A worked search: matching a target effective electron mass among crystals that contain indium

The task is to pick, from 11 crystals that contain indium, the one whose effective electron mass is 0.05 mₑ within 0.01 mₑ. We work through the candidates one by one, using PBE in the unnamed plane-wave code. Before we start, it helps to look at the minimum direct gap of each candidate, which is known from earlier calculations.

```
candidate   structure  minimum direct gap (eV)
AlGa2InO6          Cm                      2.2
Al3GaInAs5        R3m                      0.3
Al2GaInN4       P-4m2                      1.6
ScAl2In3N6       P31m                      1.3
AlGaInN3           Cm                      1.0
YInSiGeO7          P1                      3.1
Sc2AlInN4          Cm                      1.6
InOF             Fddd                      1.3
Zn2In2CdO6        R3m                      0.4
Sc5InN6          P2/m                      0.6
GaInSiGeO7         P1                      2.6
```

A useful pattern from earlier results: among crystals that contain indium, a larger minimum direct gap mostly comes with a larger effective electron mass. We will use this as a guide.

We start with Al2GaInN4. The calculation gives 0.19 mₑ. We are above the target, so we go to Sc5InN6, whose minimum direct gap of 0.6 eV is smaller. This gives 0.28 mₑ. The rule of thumb did not hold for Sc5InN6, whose result moved away from the target. Other things besides the minimum direct gap play a role, so the search goes on. To bring the value down toward the target, we try Al3GaInAs5, with a smaller minimum direct gap of 0.3 eV. The result is 0.05 mₑ. This is within the tolerance of the target, so this crystal is the one we were looking for.